# Finding the pressure that gives VAlO4 (P-42_1m) a chosen mean nearest-neighbour distance

At which pressure does the mean nearest-neighbour distance of VAlO4 (P-42_1m) reach 1.7761 Å, within 0.0010 Å? Calculations with PBEsol in VASP 6.6.1 answer this. Calculations are available only at the following settings: 0, 4, 8, 12 and 16 GPa.

At 0 GPa, the first calculation gives 1.8041 Å.
The value so far is too high. Since pressure usually brings the atoms closer together, the next setting should lie on the side this indicates, so we try 8 GPa. It gives 1.7878 Å.
A straight line through the last two runs reaches the target at about 13.7 GPa. The nearest available setting is 12 GPa, which gives 1.7819 Å.
A linear estimate from the last two runs puts the target at about 15.9 GPa. The nearest setting we can use is 16 GPa, and it gives 1.7765 Å.
That is close enough to 1.7761 Å, and the search stops after four runs.